Screening crystals that contain niobium for a wanted value of mean nearest-neighbour distance

Question: which of these 13 crystals that contain niobium reaches a mean nearest-neighbour distance of 2.7422 Å, within 0.0300 Å? I answer it by calculating candidates one by one with LDA in SIESTA 5.4.2.

For every candidate the mean atomic mass is known beforehand:

| candidate | structure | mean atomic mass (u) |
|---|---|---|
| Nb2Ge | CdI2 type | 86.1 |
| Nb6AlSb | Pm-3 | 88.3 |
| Nb2PdS6 | C2/m | 53.8 |
| SrNb2PbO6 | Fm-3m | 57.7 |
| Sc2HfNbAg4 | Pmm2 | 99.1 |
| NbMo | CsCl type | 94.4 |
| TaNbMo2As8 | Cm | 88.8 |
| Nb6AlSn | Pm-3 | 87.9 |
| ScNbAs2 | P-6m2 | 71.9 |
| NbWO4 | Cmmm | 56.8 |
| TaNbO5 | Pmm2 | 50.6 |
| Ta2NbMoS8 | P-6m2 | 67.3 |
| TaNb3S8 | P2/m | 59.7 |

In earlier results for crystals that contain niobium, the mean nearest-neighbour distance is mostly larger when the mean atomic mass is higher. This tells me which candidate to try.

My first choice is Nb2PdS6, which gives 2.3855 Å. To bring the value up I need a higher mean atomic mass, so I calculate ScNbAs2 (71.9 u) and find 2.6117 Å. Linear estimate: a mean atomic mass of about 82.3 u. Among the remaining crystals Nb2Ge is closest, with 86.1 u, and I find 2.6070 Å. The value for Nb2Ge moved the wrong way. The mean atomic mass is clearly not the only thing that counts, and I continue. Since that falls short, I pick NbMo, with the higher mean atomic mass of 94.4 u. Its result is 2.7528 Å. This crystal meets the requirement, and the search ends.